We look for the biaxial strain in its plane that brings the band gap of InS (single layer) to 1.199 eV, allowing a tolerance of 0.050 eV. The calculations use PBE in GPAW. Since calculations could be done at 0, +1.5, +3 and +6 % only, the question must be answered among these values.

A first calculation at +1.5 % yields 1.439 eV. The value is above the target. With only one point we cannot tell the direction, so we try +6 % as well, which gives 0.736 eV. The linear estimate from the last two runs is about +3.0 %. The nearest setting we can use is +3 %, giving 1.188 eV. This is within the tolerance, so the search ends here.